The pressure is sought at which PbTiO3 (cubic perovskite) has a minimum direct gap of 2.68 eV, with a tolerance of 0.01 eV. Calculations with HSE06 in VASP decide the question. All calculations use structures previously relaxed with PBEsol. Only the settings 0, 2.5, 5 and 10 GPa can be computed.

Starting at 0 GPa, the result is 2.71 eV. An extreme setting was used first and gave a value above the target. The search is thus confined to the settings on the opposite side, of which 2.5 GPa is taken next. It yields 2.69 eV. The deviation from 2.68 eV is within the tolerance. The search is complete after two runs.